# Screening crystals of three elements for a target volume per atom

Of 8 crystals of three elements, which reaches a volume per atom of 20.62 Å³ (tolerance 0.40 Å³)? Each candidate is calculated in turn with PBE in VASP 6.6.1. The table gives the known mean atomic mass of each candidate.

```
candidate        mean atomic mass (u)
BNO4 (P3_121)                    14.8
MgZnS2 (P3m1)                    38.5
CaZn3Se4 (Amm2)                  69.0
Na6PbO5 (I4mm)                   35.4
MnPtSb (I-4m2)                  123.9
GdY2Fe9 (R3m)                    69.8
LaCr6Sn5 (R-3m)                  87.0
Tm2NiSn4 (Cmcm)                 124.5
```

Guide for the search: in crystals of three elements, earlier results pair a higher mean atomic mass mostly with a larger volume per atom.

First run on BNO4: 7.82 Å³.

A higher mean atomic mass should raise the result. Candidate LaCr6Sn5 (87.0 u) gives 18.16 Å³.

Since the value is below the target, MnPtSb follows, with its higher mean atomic mass of 123.9 u. It gives 20.35 Å³.

That matches the target within tolerance. The search ends with this crystal.